**Finding the biaxial strain in the (0001) plane that gives Ga2TeSe (P6_3mc) the wanted density**

The goal is a density of 5.724 g/cm³ for Ga2TeSe (P6_3mc), within 0.020 g/cm³. We vary the biaxial strain in the (0001) plane and calculate each setting with LDA in GPAW. Only -3, -1.5, 0, +1.5 and +3 % are available as settings for the runs.

The first run, at 0 %, gives 5.480 g/cm³. So far the result is too low. We know that stretching a crystal usually lowers its density, so the next run uses -1.5 % and gives 5.598 g/cm³.

The linear estimate from the last two runs points to about -3.1 %, so we run the nearest setting, -3 %, and get 5.721 g/cm³. This meets the target of 5.724 g/cm³ within the tolerance, which ends the search after three runs.